Search log for SrTiO3 (cubic perovskite): which isotropic strain gives a band gap of 1.69 eV, with a tolerance of 0.01 eV? Each point is a PBEsol calculation in the unnamed plane-wave code. Available settings for the runs: 0, +0.6, +1.2, +1.8, +2.4 and +3 %, and no others.

The search starts at 0 %, which gives 1.85 eV. With the starting run at the edge of the range and its value too high, all remaining candidates lie on one side. Result for +0.6 %: 1.82 eV. Fitting a straight line to the last pair of runs points to about +3.20 %. At +3 %, the nearest setting on offer, the result is 1.69 eV. This meets the tolerance. Search finished.